# Which of the crystals with the rock-salt structure has the wanted lattice parameter a

Calculations in VASP with SCAN+rVV10 give the lattice parameter a of one candidate at a time. The search covers 11 crystals with the rock-salt structure. The target is 4.9648 Å, within 0.0600 Å.

Each candidate comes with a known mean atomic mass:

```
candidate  mean atomic mass (u)
FeO                        35.9
CdSe                       95.7
CaO                        28.0
FeS                        44.0
PbS                       119.6
NiS                        45.4
NiSe                       68.8
FeSe                       67.4
AlN                        20.5
SrO                        51.8
AsS                        53.5
```

We can use a trend here. Earlier results for crystals with the rock-salt structure show that the lattice parameter a is mostly larger where the mean atomic mass is higher. This points to the next candidate. We start with SrO. The result is 5.1488 Å. Too high. We move to a lower mean atomic mass and pick FeS (44.0 u). The result is 4.9651 Å. The result matches 4.9648 Å within the tolerance. The search among the crystals stops here.